Sought: which of 11 crystals of three elements has a band gap of 2.9 eV, within 0.1 eV. The band gap is calculated with WC in GPAW 26.7.0, one candidate at a time. Relaxation of the structures was done earlier, with PBEsol, a different method. Each candidate's mean atomic mass is known from the start. The values are as follows.

```
candidate                  mean atomic mass (u)
YNbO4 (P2/c)                              40.97
GaCo4Ni3 (P4/mmm)                         60.19
Mg3ZnO4 (Pmmm)                            25.29
YTaO4 (I-4m2)                             55.64
ScAlO3 (I4/mcm)                           23.99
VCoSi (half-Heusler)                      45.99
GaInSb2 (P-4m2)                          107.02
LiInSe2 (I-42d)                           69.93
PbTiO3 (cubic perovskite)                 60.61
GaInSe3 (C2/m)                            84.29
HfNb2N3 (I4/mmm)                          67.72
```

Earlier results for crystals of three elements show that those with a higher mean atomic mass mostly have a smaller band gap. This was used to guide the choice. The first candidate is VCoSi, with a band gap of 0.6 eV. To bring the result up, Mg3ZnO4 is calculated next, with a lower mean atomic mass of 25.29 u. It gives 2.9 eV. This crystal matches the target, so the search is stopped. Total: two runs.